We search for the pressure that brings the lattice parameter b of WSnO5 (Pmm2) to 13.1927 Å, within 0.0200 Å, using PBEsol calculations in VASP 6.6.1. Only the settings 0, 4, 8 and 12 GPa are accessible to the calculations.

A first run at 12 GPa gives 13.0567 Å. The result so far is too low. The search continues on the side indicated by the fact that pressure usually shortens the lattice parameters, with 8 GPa giving 13.1997 Å. With the target of 13.1927 Å met within tolerance, no further run is needed. The search took two runs. Interpolation between the runs places exactly 13.1927 Å at about 8.20 GPa.